# Which of the crystals that contain titanium meets a target effective electron mass

Among 9 crystals that contain titanium, one with an effective electron mass of 0.299 mₑ within 0.020 mₑ is the goal. We compute the effective electron mass candidate by candidate with LDA+U in SIESTA. All calculations start from structures that PBEsol had already relaxed. The following table reports the minimum direct gap of each candidate as known from earlier calculations.

\begin{tabular}{lr}
\hline
candidate & minimum direct gap (eV) \\
\hline
Sr2HfTiO6 (I4/m) & 3.023 \\
Mg2TiSnO6 (R3) & 3.307 \\
BaSr2Ti3O9 (P-3m1) & 2.446 \\
ZrTiO4 (I4\_1md) & 2.755 \\
HfTi2Pb3O9 (Pmm2) & 2.747 \\
Ti2SnPb3O9 (Pmm2) & 1.915 \\
TiO2 (P3\_221) & 3.892 \\
TiSnPb2O6 (Pmm2) & 1.931 \\
Ca2TiSnO6 (Pmm2) & 3.403 \\
\hline
\end{tabular}

Earlier results indicate that, within crystals that contain titanium, the effective electron mass is mostly larger where the minimum direct gap is larger. This trend guides the selection. The search starts with Ca2TiSnO6, whose effective electron mass comes out at 0.629 mₑ. Since the value is too high, the search moves to HfTi2Pb3O9, whose minimum direct gap is smaller at 2.747 eV. Its result is 0.307 mₑ. The search therefore ends with this crystal, after two runs.